Choice of a crystal with a prescribed minimum direct gap from crystals that contain vanadium

I searched 10 crystals that contain vanadium for a minimum direct gap of 3.69 eV within 0.10 eV. The minimum direct gap of each candidate was computed individually with mBJ in VASP 6.6.1. All structures had first been relaxed using r2SCAN. The candidates and their known mean atomic masses are as follows.

\begin{tabular}{lr}
\hline
candidate & mean atomic mass (u) \\
\hline
VCu3O4 (I-42m) & 38.20 \\
V2ZnO6 (C2/m) & 29.25 \\
ScVO4 (I4\_1/a) & 26.65 \\
BiVO4 (Cmmm) & 53.99 \\
LuVO4 (I4\_1/a) & 48.32 \\
LaYV2O8 (I-4) & 38.14 \\
MgV2O6 (C2/m) & 24.69 \\
VAlO4 (Cmcm) & 23.65 \\
LuVS4 (I4\_1/amd) & 59.03 \\
NbVO5 (Cm) & 31.98 \\
\hline
\end{tabular}

Earlier results for crystals that contain vanadium show that those with a higher mean atomic mass mostly have a smaller minimum direct gap, and I used this to guide the choice.

1. A first calculation for V2ZnO6 gave 2.71 eV.
2. This is too low, so I turned to a crystal with a lower mean atomic mass: MgV2O6, whose mean atomic mass is 24.69 u. It gave 3.49 eV.
3. As the result was below the target, the next candidate needed a lower mean atomic mass. VAlO4, with 23.65 u, gave 3.72 eV.

That places the crystal within the tolerance, and the search among the candidates ended there.